Runs with r2SCAN in GPAW determine at which shear strain between [11-20] and [1-100] the minimum direct gap of SiC (P6_3mc) comes to 3.649 eV, within 0.008 eV. The calculations use structures relaxed with PBEsol. Only the settings 0, +1.2, +2.4 and +3.6 % are accessible to the calculations.

The first run, at 0 %, gives 3.811 eV.

With the value of the first run too high at the extreme setting, the search can proceed in one direction only. It continues with +2.4 %, giving 3.709 eV.

Fitting a straight line to the last two runs puts the target near +3.8 %. At +3.6 %, the nearest available setting, the result is 3.651 eV.

With the target of 3.649 eV met within tolerance, no further run is needed. The search took three runs.

All runs so far, in chronological order:

| strain (%) | minimum direct gap (eV) |
|---|---|
| 0 | 3.811 |
| 2.4 | 3.709 |
| 3.6 | 3.651 |